The question for ZnCd2Se3 (I-4m2) is at which biaxial strain in the (001) plane its mean nearest-neighbour distance reaches 2.5822 Å, within 0.0009 Å. We answer it with r2SCAN calculations in VASP 6.6.1. We can run the calculations at 0, +1, +2 and +3 % and at no other settings.

At 0 %, the first result is 2.5638 Å. So far the result is too low. We know that stretching a crystal usually moves its atoms apart, so that points to +2 % as the next setting. It gives 2.5758 Å. A straight line through the last two runs reaches the target at about +3.1 %. The nearest available setting is +3 %, which gives 2.5822 Å. Close enough to the target of 2.5822 Å, so we are done after three runs.